The target is a maximum zone-centre phonon frequency without LO shift of 653.55 cm⁻¹, within 10.00 cm⁻¹, among 8 crystals that contain oxygen. Calculations with MS2 in VASP 6.6.1 were done for one candidate at a time. The mean atomic mass was already available for all the candidates and is listed below.

```
candidate	mean atomic mass (u)
SnO2 (rutile)	50.2
La2O3 (P-3m1)	65.2
ZrHfO4 (P-4m2)	55.6
GeSnO4 (Cmmm)	42.6
LaLuO3 (R-3c)	72.4
Bi2SeO2 (I4/mmm)	105.8
SiO2 (rutile)	20.0
HfSnO4 (Cmmm)	60.2
```

Among crystals that contain oxygen, previous results show that the maximum zone-centre phonon frequency without LO shift is mostly lower where the mean atomic mass is higher, so the choice was guided by the mean atomic mass.

First, HfSnO4 was calculated, and the result is 779.45 cm⁻¹.

Since the result is too high, I moved to LaLuO3, whose mean atomic mass is higher at 72.4 u, and this gives 652.81 cm⁻¹.

This is within the tolerance, so this crystal is the one that was being looked for.